Which strain along [110] under uniaxial stress brings the band gap of CsPbBr2F (P4/mmm) to 1.35 eV, within 0.01 eV? LDA calculations in VASP are made at several settings to find out. The available settings are limited to -2.25, -1.5, -0.75 and 0 %.

The search starts at 0 %, which gives 1.45 eV.

The starting setting lay at the limit of the range, and its value exceeded the target. All remaining candidates lay on one side of it. -0.75 % was tried next and gave 1.41 eV.

Continuing in the same direction, the next run at -2.25 % gives 1.34 eV.

The value is close enough to the target, so no further run is needed. The search took three runs.